A screen of crystals of space group R-3c for a chosen band gap

Using rSCAN in VASP, the band gap was computed candidate by candidate to find, among 12 crystals of space group R-3c, one at 2.569 eV within 0.200 eV. Prior to these calculations, the structures were relaxed with PBEsol.

For all candidates, the mean atomic mass was available beforehand and is listed below.

| candidate | mean atomic mass (u) |
|---|---|
| Cr2O3 | 30 |
| V2O3 | 30 |
| Y2O3 | 45 |
| NaNO3 | 17 |
| Al2O3 | 20 |
| Bi2O3 | 93 |
| In2S3 | 65 |
| Ga2O3 | 37 |
| LiBiO3 | 53 |
| CaCO3 | 20 |
| Lu2S3 | 89 |
| ZnCO3 | 25 |

Previous results on crystals of space group R-3c showed the mean atomic mass and the band gap mostly moving in opposite directions, those with a higher mean atomic mass having a smaller band gap. This guided the search.

The first candidate was In2S3, with a calculated band gap of 1.133 eV. This result was too low, so a crystal with a lower mean atomic mass was taken next: LiBiO3, with 53 u, gave 0.932 eV. With LiBiO3, the result moved in the wrong direction, which indicated that the mean atomic mass was not all that counted. Further candidates were calculated. As the result was too low, Cr2O3 followed, with a lower mean atomic mass of 30 u. It gave 2.455 eV. This crystal was accordingly the one sought, and no further candidates were examined after three runs.